Which of the films with (110) faces has the required electron affinity?

Worked exercise: from a list of 16 films with (110) faces, identify one with an electron affinity of 2.7 eV, give or take 0.1 eV. The calculations use PBEsol in SIESTA and are done one by one. All geometries were taken from earlier relaxations with r2SCAN. Earlier calculations have provided the band gap for every candidate. These are collected in the following table.

```
candidate       crystal structure              film  band gap (eV)
SnC(110)              zinc blende   8.9 Å, H-capped           1.74
MgZn4O5(110)               I4/mmm             4.3 Å           1.35
BaO2(110)                  I4/mmm            16.0 Å           2.14
Cs2PtH3F3(110)               Fmm2            12.4 Å           2.34
K2NaAlF6(110)               Fm-3m            11.5 Å           5.80
Cd3TeSe2(110)              Cmc2_1             4.3 Å           2.41
ZrSiO4(110)              I4_1/amd             4.7 Å           3.77
WSnO4(110)                 I4_1md             9.5 Å           1.88
LaSO(110)                    Cmce             8.0 Å           1.98
Ba2FeBiO6(110)              Fm-3m             8.7 Å           0.31
AlN(110)              zinc blende             6.2 Å           2.57
SiC(110)              zinc blende  12.3 Å, H-capped           1.69
HgCdTe2(110)               Pmc2_1             4.0 Å           1.57
AlGa2As3(110)              Cmc2_1            11.8 Å           1.36
InAgSe2(110)                I-42d            10.9 Å           1.06
Ge(110)                      Ia-3   7.4 Å, H-capped           0.69
```

Among films with (110) faces, a larger band gap has mostly gone with a smaller electron affinity in earlier results, and this guides which candidate to try. Starting with Ba2FeBiO6(110), the calculation gives 4.1 eV. That is too high, so we turn to a crystal with a larger band gap: LaSO(110), whose band gap is 1.98 eV. It gives 1.6 eV. A linear estimate from the last two results points to a band gap of roughly 1.25 eV. Among those not yet tried, MgZn4O5(110) lies nearest with 1.35 eV, and we obtain 3.4 eV. From a linear estimate, a band gap of about 1.59 eV should hit the target. Of the remaining crystals, HgCdTe2(110) is closest at 1.57 eV, and its result is 3.6 eV. This result for HgCdTe2(110) runs against the rule of thumb, showing that other things besides the band gap matter. The search continues. To bring the value down, we move to SnC(110), whose band gap of 1.74 eV is larger. Its result is 2.7 eV. That matches the target of 2.7 eV, so this crystal is the one sought.